The task is to find, among 12 films that contain tin, one with an ionisation energy of 5.04 eV, to within 0.05 eV. Each candidate needs its own PBEsol calculation in GPAW.

The table below lists the band gap of each candidate, taken from earlier calculations.

| candidate | crystal structure | film | band gap (eV) |
|---|---|---|---|
| Sr2TiSnO6(100) | I4/m | 11.2 Å | 2.8 |
| SnPb2Se3(100) | I4/mmm | 4.3 Å | 1.2 |
| Na4SnS4(001) | P-42_1c | 3.5 Å | 2.2 |
| Sn2PbSe3(11-20) | P-3m1 | 4.2 Å | 1.2 |
| K2Sn2SbAs(10-10) | – | 7 Å, Sb at the surface | 0.3 |
| Si2GeSnC2(010) | Cm | 3.4 Å | 1.3 |
| SiGeSn2(11-20) | R3m | 4.2 Å, H-capped | 1.6 |
| Ge3SnTe2Se2(010) | Cm | 4.1 Å | 0.7 |
| Si3Sn(100) | Pmn2_1 | 4.0 Å, H-capped | 1.9 |
| GeSn(110) | zinc blende | 4.3 Å, H-capped | 1.5 |
| Ge2SnSe3(010) | Cm | 4.0 Å | 1.0 |
| SnC(110) | zinc blende | 10.7 Å, H-capped | 1.7 |

We pick candidates with a simple rule that holds for films that contain tin: a larger band gap usually comes with a higher ionisation energy.

1. You start with SnC(110), which gives 4.47 eV.
2. The value is too low. Next is Na4SnS4(001), whose band gap of 2.2 eV is larger, and the result is 5.65 eV.
3. A straight line through the last two results puts the target at a band gap of about 1.9 eV. Of the candidates left, Si3Sn(100) comes nearest with 1.9 eV, and it gives 5.01 eV.

The value is close enough to 5.04 eV, so this crystal is the answer.